At which pressure does the lattice parameter b of Au2SiP2 (Cmcm) reach 11.0796 Å, within 0.0060 Å? We answer this with calculations using PET-OMAD-S in UPET. The available settings are 0, 1.5, 3 and 4.5 GPa. Values between them cannot be run.

Run 1 is at 0 GPa and gives 11.1627 Å. At this point the result is too high. It is known that pressure usually shortens the lattice parameters. Applying this, the next setting is 1.5 GPa, and the run gives 11.1199 Å.

A straight line through the last two runs reaches the target at about 2.9 GPa. The nearest available setting is 3 GPa, and it gives 11.0782 Å. The result meets the target of 11.0796 Å within the tolerance. The search stops here.